**Matching a set mean nearest-neighbour distance across crystals of four elements**

The target is a mean nearest-neighbour distance of 2.11 Å, within 0.02 Å. The candidates are 11 crystals of four elements. One candidate at a time is calculated with MACE-MPA-0 in MACE. The candidates and their known mean atomic masses are listed below.

```
candidate            mean atomic mass (u)
Fe2TeSeS2 (Pm)                       63.7
MnCo2Ni2W5 (P4/mmm)                 120.9
PdIr3SiGe3 (Pm)                     116.1
Ca2TiSnO6 (I4/m)                     34.3
YTaSiGe (Pmc2_1)                     92.6
La2NiSnO6 (P4/mmm)                   55.1
Li4ZrPbO6 (C2)                       35.2
Ba2HgGeO5 (Pmm2)                     69.8
Ca2Ag2SbAs (Pmm2)                    82.1
GeSnPb4C4 (Imm2)                    106.8
SrLuCuS3 (Cmcm)                      70.4
```

Among crystals of four elements, a higher mean atomic mass mostly goes with a larger mean nearest-neighbour distance. This rule comes from earlier results. It is used to pick the next candidate.

The calculation for YTaSiGe comes first. Its mean nearest-neighbour distance is 2.63 Å.

This is above the target. The next candidate should have a lower mean atomic mass. The choice is Ca2TiSnO6 (34.3 u), which gives 2.07 Å.

If the last two results are joined by a straight line, the target corresponds to a mean atomic mass of roughly 38.5 u. Among those not yet calculated, Li4ZrPbO6 (35.2 u) is nearest, and the result is 2.11 Å.

With this result the search is complete after three runs. This crystal is the answer.